Search over pressure for a target change in volume per atom of CdS (wurtzite)

The task is to find the pressure at which CdS (wurtzite) has a change in volume per atom of -5.520 %, within 0.200 %. The calculations use PBEsol in VASP. The available settings are limited to 1, 2, 3 and 4 GPa.

The first run, at 3 GPa, gives -4.332 %. The result is too high, and one run cannot show the direction. So the next run is at 2 GPa, which gives -3.002 %. The linear estimate from the last two runs is about 3.9 GPa. The next run uses the nearest available setting, 4 GPa, and gives -5.573 %. This lies within the tolerance. The search ends after three runs.